**Tuning the volume per atom of Ta3WO8 (Pmmm) by strain along [100] under uniaxial stress**

For Ta3WO8 (Pmmm), the strain along [100] under uniaxial stress is varied until the volume per atom is within 0.01 Å³ of 11.68 Å³. The runs use PBE in CP2K. The available settings are limited to -1.6, -0.8, 0, +0.8 and +1.6 %.

Starting at 0 %, the result is 11.63 Å³. The next run uses +1.6 % and gives 11.71 Å³. It was chosen because the value so far is too low and stretching a crystal usually gives it more volume. The linear estimate from the last two runs is about +1.00 %. The closest setting that can be run is +0.8 %, and it gives 11.67 Å³. This meets the target within the tolerance. The search ends after three runs.